# Matching a target maximum gap near the Fermi level within point defects in crystals that contain tungsten

I search 8 point defects in crystals that contain tungsten for a maximum gap near the Fermi level of 0.354 eV, within 0.010 eV, calculating each candidate in turn with r2SCAN+rVV10 in VASP 6.6.1. From earlier calculations I already have the change in volume per atom for every candidate:

\begin{tabular}{lrrr}
\hline
candidate & crystal structure & defect & change in volume (\%) \\
\hline
W2SeS3 & P3m1 & 12.5\% Ta & 0.541 \\
W4TeSe7 & P3m1 & Sb-doped, cell of 36 atoms & 0.573 \\
WMoTeSe3 & P3m1 & In-doped, cell of 24 atoms & 3.616 \\
WMo3Te7Se & P3m1 & Cr-doped, cell of 48 atoms & -0.332 \\
WMo3Te6Se2 & Pm & 8.33\% Bi & -0.241 \\
W2Mo2Se7S & P3m1 & Ta-doped, cell of 36 atoms & 0.589 \\
WTe2 & P6\_3/mmc & As-doped, cell of 24 atoms & -1.953 \\
WSe2 & P6\_3/mmc & 12.5\% Pt & 2.077 \\
\hline
\end{tabular}

The choice follows what earlier results show for point defects in crystals that contain tungsten, namely that the maximum gap near the Fermi level tends to fall as the change in volume per atom rises.

The first candidate is W2SeS3 with 12.5% Ta, with a maximum gap near the Fermi level of 0.525 eV. The result is above the target. Next is WSe2 with 12.5% Pt, with a larger change in volume per atom of 2.077 %, which gives 0.350 eV. This crystal meets the target, and I end the search.